Goal: among 13 crystals that contain selenium, find one with a density of 5.2 g/cm³ (tolerance 0.2 g/cm³). Each candidate is calculated separately in VASP at the PBE+D3(BJ) level.

Candidates with their known mean atomic mass:

| candidate | mean atomic mass (u) |
|---|---|
| Ti3MoTe3Se4S (Pm) | 80.86 |
| GaAgSeO (R3m) | 68.14 |
| AlInTeSe2 (Cm) | 85.47 |
| ZrHfSe2S2 (P2/m) | 81.96 |
| HfPt3Se7S (Pm) | 112.38 |
| ZrTiSe2S2 (P3m1) | 60.19 |
| Li2Ga2Se3S (P3m1) | 52.79 |
| AsPSe3 (C2/m) | 68.56 |
| AlAsSe2S2 (P-4) | 53.99 |
| Re4TeSe4S3 (Cm) | 107.04 |
| Ta2NbTe4Se2 (Cm) | 124.79 |
| ZrHfSe2S2 (Pm) | 81.96 |
| SeS3 (P3_121) | 43.79 |

Earlier results for crystals that contain selenium show that those with a higher mean atomic mass mostly have a higher density. This guides the choice.

Beginning with ZrHfSe2S2 (Pm) gives 5.9 g/cm³. Since the value is too high, a crystal with a lower mean atomic mass is chosen next. This is AsPSe3, with 68.56 u, and it gives 5.2 g/cm³. This crystal fits the target, and the search ends after two runs.